The task is to tune the biaxial strain in the (001) plane for WMoSe2S2 (Pm) until its density is 7.12 g/cm³, give or take 0.03 g/cm³. Each run is a rev-vdW-DF2 calculation in VASP. Only -3, -1.5, 0, +1.5 and +3 % can be used as settings.

The search begins at 0 %, where the value is 7.25 g/cm³. The current result is too high. We know that stretching a crystal usually lowers its density. So we move to +1.5 %. The result there is 7.10 g/cm³. The result lies within the tolerance, so the search is over. An exact value of 7.12 g/cm³ would need about +1.30 %, by interpolation between the runs.